### Crystals that contain oxygen: which one has the wanted mean nearest-neighbour distance

Among 11 crystals that contain oxygen, one with a mean nearest-neighbour distance of 1.959 Å is sought, within 0.020 Å. The candidates are calculated one by one with MACE-MPA-0+D3(BJ) in MACE.

The mean atomic mass is already known for each candidate. It is listed below.

| candidate | mean atomic mass (u) |
|---|---|
| CdSnO3 (R32) | 55.82 |
| LaYNb2O8 (C2) | 45.13 |
| CaZrTiPbO6 (Pm) | 48.24 |
| KHf2TiO6 (Amm2) | 53.99 |
| ScZn2Al3O8 (Cm) | 27.48 |
| CaMgSi2O6 (C2/c) | 21.65 |
| ZrHfSi2O8 (I-4) | 37.82 |
| ZrHfPb2O6 (Pmm2) | 78.01 |
| Ca4Sb2O (I4/mmm) | 59.98 |
| Ce3TiO8 (C2/m) | 49.68 |
| Y3AlO6 (Cm) | 38.97 |

Earlier results for crystals that contain oxygen show a trend. Those with a higher mean atomic mass mostly have a larger mean nearest-neighbour distance. This trend guides the choice of candidates.

The first candidate is CaMgSi2O6. Its mean nearest-neighbour distance comes out as 1.739 Å. The value falls short of the target. The search moves to a higher mean atomic mass. ZrHfSi2O8 has 37.82 u and gives 1.743 Å. This is too low. So a crystal with a higher mean atomic mass is next: KHf2TiO6, with 53.99 u. It gives 2.073 Å. The last two results, joined by a straight line, suggest a mean atomic mass of about 48.40 u. CaZrTiPbO6 is nearest among those left, at 48.24 u. It gives 2.020 Å. The linear estimate for the mean atomic mass is about 41.62 u. Of the remaining crystals, Y3AlO6 is closest, at 38.97 u. The value is 2.019 Å. Result: none found. The mean atomic mass sought lies between 37.82 u and 38.97 u, judging by the search rule and the data gathered. Every candidate inside that window has already been tried. The best result belongs to Y3AlO6, at 2.019 Å.